**The search for a given effective hole mass among crystals with the half-Heusler structure**

This section searches 13 crystals with the half-Heusler structure for one whose effective hole mass equals 0.161 mₑ, allowing a deviation of 0.040 mₑ. Each candidate is calculated separately in GPAW with r2SCAN.

The following table lists the band gap of the candidates, taken from earlier calculations.

<table>
<tr><th>candidate</th><th>band gap (eV)</th></tr>
<tr><td>YNiBi</td><td>0.31</td></tr>
<tr><td>HfCoBi</td><td>1.15</td></tr>
<tr><td>LiAgS</td><td>0.68</td></tr>
<tr><td>ZrCoSb</td><td>1.23</td></tr>
<tr><td>ZrCoP</td><td>1.45</td></tr>
<tr><td>TaFeSb</td><td>1.07</td></tr>
<tr><td>CaMgGe</td><td>0.92</td></tr>
<tr><td>ZrPtGe</td><td>1.32</td></tr>
<tr><td>LiAlSn</td><td>0.36</td></tr>
<tr><td>ZrCoBi</td><td>1.15</td></tr>
<tr><td>TiCoBi</td><td>1.03</td></tr>
<tr><td>HgHF</td><td>1.17</td></tr>
<tr><td>ZrCoAs</td><td>1.38</td></tr>
</table>

As earlier results for crystals with the half-Heusler structure show, those with a larger band gap mostly have a larger effective hole mass as well, and this relationship informs the order in which candidates are examined.

1. As the first candidate, CaMgGe is calculated, yielding an effective hole mass of 0.964 mₑ.
2. The result is above the target, which points to a crystal with a smaller band gap. For YNiBi, with a band gap of 0.31 eV, the value obtained is 0.167 mₑ.

With a value of 0.167 mₑ, YNiBi lies within the tolerance of the target, and two runs suffice.